We sought which of 12 crystals of three elements has a minimum direct gap of 1.525 eV, within 0.070 eV, calculating the minimum direct gap one candidate at a time with LDA in CP2K. Table entries below give the volume per atom of each candidate as known from earlier calculations.

```
candidate,volume per atom (Å³)
ScAgI4 (P2/m),32.85
Ga2SeS (P-3m1),22.20
NaAlO2 (P6_3/mmc),10.76
HgPbTe2 (P3m1),38.49
ZnSiN2 (P3m1),10.21
AlGa3P4 (P-4m2),19.79
AlPS4 (I222),22.54
La2I3Cl3 (Amm2),29.98
Si3CO8 (Fmm2),15.21
KSnAs (P6_3mc),29.40
CaTiO3 (cubic perovskite),11.05
Ga4AsP3 (P3m1),20.30
```

Among crystals of three elements, a larger volume per atom has mostly gone with a smaller minimum direct gap in earlier results, and the choice of candidates is guided by this.

The first candidate is KSnAs, with a calculated minimum direct gap of 0.480 eV.

Since the result falls short of the target, we moved to a smaller volume per atom and calculated Ga2SeS (22.20 Å³), obtaining 1.126 eV.

A linear estimate from the last two results places the target near a volume per atom of 17.75 Å³. The closest remaining candidate is AlGa3P4, with 19.79 Å³. It gives 1.486 eV.

As this value agrees with 1.525 eV within the tolerance, this is the crystal sought, and the search ends here.